Which share of N replaced by C gives BN (sheet) a gap between filled and empty levels of 0.31 eV, within 0.08 eV, is the question here, and calculations with PBE in VASP settle it. We restrict the runs to 0, 6.25, 11.11 and 25 %, and no intermediate settings are computed.

The first run, at 6.25 %, gives 0.67 eV. We need a second point to find the direction, as the result is too high. At 0 %, the calculation yields 4.66 eV. Going the wrong way with the last step, we try 11.11 % on the other side instead and find 0.50 eV. A further step in the same direction, to 25 %, follows and gives 0.31 eV. This meets the target of 0.31 eV within the tolerance, so no further runs are needed.